### Finding the biaxial strain in the (100) plane that gives Ga2In2Te3Se (Fmm2) a set in-plane stress

At which biaxial strain in the (100) plane does Ga2In2Te3Se (Fmm2) reach an in-plane stress of -0.54 GPa, within 0.10 GPa? MACE-MPA-0 calculations in MACE 0.3.16 answer this. Runs are possible only at -3, -1.5, +1.5 and +3 %.

The first run, at +3 %, gives 0.75 GPa.
Because more stretching needs more tensile stress, a value that is too high calls for -1.5 %. Result: -0.54 GPa.
This is within the tolerance of the target, so the search ends.